Crystals that contain indium: search by formation energy

The goal is a formation energy of -1.58 eV/atom, within 0.04 eV/atom, among 12 crystals that contain indium. We calculate candidates one by one with PBE in Quantum ESPRESSO. For each candidate, we already know the volume per atom from previous calculations. The table collects these values.

\begin{tabular}{lr}
\hline
candidate & volume per atom (Å³) \\
\hline
InAgO (Cmme) & 20.55 \\
AlGaInP3 (Imm2) & 22.64 \\
AlIn2AsN4 (Pm) & 14.65 \\
In4AsP2N (R3m) & 24.42 \\
GaInAs2 (P-4m2) & 26.58 \\
Sc2AlInN4 (P3m1) & 13.90 \\
InGeSbTe4 (I-4m2) & 31.88 \\
Sc6InN7 (C2/m) & 11.70 \\
In2TeO (R-3m) & 22.00 \\
InSi (wurtzite) & 27.61 \\
Ga3InSb4 (P3m1) & 31.59 \\
In3Ru (P4\_2/mnm) & 23.03 \\
\hline
\end{tabular}

The choice of candidates follows earlier results for crystals that contain indium, in which those with a larger volume per atom mostly show a higher formation energy.

1. The first candidate is Sc2AlInN4, and its formation energy comes out as -1.09 eV/atom.
2. This is too high, so we move to a crystal with a smaller volume per atom: Sc6InN7, with 11.70 Å³. It gives -1.60 eV/atom.

The search therefore ends with this crystal as the one we are looking for.